This section shows how the share of S replaced by Se needed for a lattice parameter c of 5.90 Å in LaSO (Cmce) can be found by calculation. We accept a deviation of 0.01 Å and use PBEsol in VASP 6.6.1. It should be kept in mind that runs are possible at 0, 25, 50, 75 and 100 % and at no other settings.

Our starting point is 50 %, which gives 5.93 Å. We are above the target, and from one result we cannot yet tell the direction. We therefore calculate at 100 % as well, with the result 5.99 Å. Assuming a straight line through the two most recent points, we expect the target at about 25 %. The run at 25 %, the nearest available setting, gives 5.90 Å. This is within the tolerance of the target, so the search ends here after three runs.